This entry records a search among 8 crystals of space group P2/m for one with a longitudinal speed of sound of 5.5 km/s, within 0.1 km/s. Candidates are calculated one after another with PBEsol, using VASP 6.6.1.

The candidates and their volume per atom, taken from earlier calculations, are shown below.

```
candidate  volume per atom (Å³)
YAl2InN4                  10.83
MgAlSe2I                  26.99
YScInN3                   12.71
Y2ScInN4                  13.09
Y2ScAlN4                  12.08
TiAl                      15.90
TaWMo2                    15.93
Y2ScGaN4                  12.39
```

For crystals of space group P2/m, previous results suggest that the longitudinal speed of sound is mostly lower when the volume per atom is larger, and the candidates are chosen with this in mind.

1. Starting with MgAlSe2I, the result is 3.7 km/s.
2. The value is below the target. The next candidate has a smaller volume per atom: TaWMo2, at 15.93 Å³, which gives 5.5 km/s.

This is the crystal that matches 5.5 km/s, so the search finishes here.